Which pressure sets the minimum direct gap of ScNbO4 (P-4m2) to a given value

Target: minimum direct gap of ScNbO4 (P-4m2) equal to 2.202 eV within 0.007 eV, varying pressure. Method PBE, code SIESTA 5.4.2. There are no runs outside 0, 5, 10, 15 and 20 GPa, so intermediate settings cannot be checked.

I began at 0 GPa and got 2.050 eV. Result of the first run is too low, and it was taken at the outermost setting. The search therefore continues on the only side left, with 10 GPa, giving 2.142 eV. From a linear estimate the target lies at about 16.5 GPa, so next is 15 GPa, the closest available. It gives 2.180 eV. The last two runs, joined by a straight line, reach the target at roughly 17.9 GPa. At 20 GPa, the nearest possible setting, the result is 2.215 eV. Between 15 GPa and 20 GPa there is no other available setting, and the target, 2.202 eV, lies between their results without either one being within the tolerance. 20 GPa comes closest with 2.215 eV. Interpolating linearly gives roughly 18.1 GPa for the target.